This section searches for the biaxial strain in the (0001) plane that brings the c-axis Drude plasma energy of Ti (hcp) to 3.98 eV, to within 0.01 eV, using PBEsol calculations in Quantum ESPRESSO. The choice is limited to -1.6, -0.8, 0, +0.8 and +1.6 %, since these are the only settings at which runs can be made.

At 0 %, the first run yields 4.01 eV. This is too high. With only one run, the direction is not yet known, so a second run is made at -1.6 %. It gives 4.08 eV.

Drawing a straight line through the two latest points puts the target at roughly +0.69 %. At +0.8 %, the nearest available setting, the result is 3.94 eV. The search ends without a match. The target, 3.98 eV, lies between the results of the neighbouring settings 0 % and +0.8 %, and both miss it by more than the tolerance. The nearest is 0 % at 4.01 eV, and linear interpolation places the target near +0.34 %.